### Search among crystals that contain magnesium for a target formation energy

The search covers 8 crystals that contain magnesium. Formation energy is calculated successively with SevenNet-0+D3(BJ) in SevenNet 0.13.0 until a value within 0.0500 eV/atom of -1.7858 eV/atom is found.

The mean nearest-neighbour distance of each candidate is known from earlier calculations:

```json
[
  {"candidate": "Mg2Sn3O5", "structure": "R3m", "mean nearest-neighbour distance (Å)": 2.0902},
  {"candidate": "MgZnSn2O6", "structure": "R3", "mean nearest-neighbour distance (Å)": 2.0496},
  {"candidate": "MgZn2S3", "structure": "C222_1", "mean nearest-neighbour distance (Å)": 2.3545},
  {"candidate": "MgZrTiO5", "structure": "Cmc2_1", "mean nearest-neighbour distance (Å)": 1.9560},
  {"candidate": "Rb2BaMgP2O8", "structure": "P-3m1", "mean nearest-neighbour distance (Å)": 1.8600},
  {"candidate": "MgSc2ZrO6", "structure": "P4/mmm", "mean nearest-neighbour distance (Å)": 2.1362},
  {"candidate": "MgZn2Cd3O6", "structure": "C2", "mean nearest-neighbour distance (Å)": 2.0510},
  {"candidate": "MgIn4CdO8", "structure": "F-43m", "mean nearest-neighbour distance (Å)": 2.1434}
]
```

For crystals that contain magnesium, earlier results indicate that the formation energy is mostly higher where the mean nearest-neighbour distance is larger. Candidates are selected accordingly. Candidate 1: MgZrTiO5, result -3.1272 eV/atom. The value is too low. MgIn4CdO8, whose mean nearest-neighbour distance is larger at 2.1434 Å, is calculated next and gives -1.7530 eV/atom. This is the crystal being searched for, and the search ends.